The formation energy of crystals of 5 elements: a targeted search

The question addressed here is which of 14 crystals of 5 elements has a formation energy of -2.4966 eV/atom, within 0.1000 eV/atom. The formation energy is calculated with PBEsol in Quantum ESPRESSO 7.5, one candidate at a time.

Values of the volume per atom, known from earlier calculations, are tabulated below for all candidates.

| candidate | structure | volume per atom (Å³) |
|---|---|---|
| Sc2TaNbFe2Ru2 | P4mm | 14.91 |
| ZrHfTi2Pb4O12 | I4mm | 13.43 |
| TaNbVSbO10 | Pm | 15.41 |
| Na2BH4ClO4 | P4/nmm | 10.43 |
| BaSrZn2S2O2 | Amm2 | 18.04 |
| KSrGeO3F | P-6m2 | 18.85 |
| CdHgSnSe2S2 | C2 | 26.94 |
| CaLiHfNbO6 | F-43m | 12.83 |
| Mg3ZnCd2Se3S3 | P31m | 24.33 |
| ZrSiGeSnO8 | I-4m2 | 11.28 |
| SrCaHfRuO6 | I-4 | 12.33 |
| Sr3Al6In2CdSb3 | P31m | 27.41 |
| Li3AlGa2S3O3 | P1 | 12.91 |
| CdCuAgSiTe4 | I-4 | 28.96 |

In earlier results for crystals of 5 elements, the volume per atom and the formation energy mostly rise together: a larger volume per atom goes with a higher formation energy. This is used to select candidates.

A first calculation for Li3AlGa2S3O3 yields -1.5893 eV/atom.

As the value exceeds the target, the next candidate is chosen with a smaller volume per atom. This is ZrSiGeSnO8 (11.28 Å³), which yields -2.4137 eV/atom.

The result matches the target of -2.4966 eV/atom, so this is the crystal that was looked for.